The task is to pick from 8 crystals of two elements one whose cohesive energy is 3.38 eV/atom, to within 0.08 eV/atom. I run RPA@HF calculations in VASP for one candidate after another. All structures were first relaxed with r2SCAN, and I used them as they were. The table lists the mean atomic mass, which I already have for all candidates.

| candidate | mean atomic mass (u) |
|---|---|
| GaP (wurtzite) | 50 |
| MgSe (rock salt) | 52 |
| CaF2 (P6_3/mmc) | 26 |
| CaSe (P6_3/mmc) | 60 |
| GaN (wurtzite) | 42 |
| GaAs (wurtzite) | 72 |
| Al2O3 (Cmc2_1) | 20 |
| Li3Sb (I4/mmm) | 36 |

I choose using a trend from earlier results for crystals of two elements: where the mean atomic mass is higher, the cohesive energy is mostly lower.

I start with GaN, whose cohesive energy comes out as 4.13 eV/atom. To bring the value down I need a higher mean atomic mass, so I calculate MgSe (52 u) and find 3.35 eV/atom. This crystal meets the requirement, and the search ends.